The aim here is to find the pressure at which Ga4SbN3 (P3m1) attains a mean nearest-neighbour distance of 2.0248 Å, to within 0.0004 Å. The answer comes from calculations with LDA, run in CP2K. Within this study, a crystal can be computed at 0, 0.5, 1 and 2 GPa only.

Starting at 0.5 GPa gives a value of 2.0314 Å. It is well established that pressure usually brings the atoms closer together. As the current result was too high, the setting 1 GPa was the sensible next choice, and it returned 2.0293 Å. A linear estimate from the two most recent results points to roughly 2.07 GPa. The closest setting that can be used is 2 GPa, and it yields 2.0249 Å. This meets the target within the tolerance, and three runs were needed in all.

For reference, all of the runs discussed so far are collected in the following table, in the sequence in which they were made.

```
pressure (GPa)	mean nearest-neighbour distance (Å)
0.5	2.0314
1	2.0293
2	2.0249
```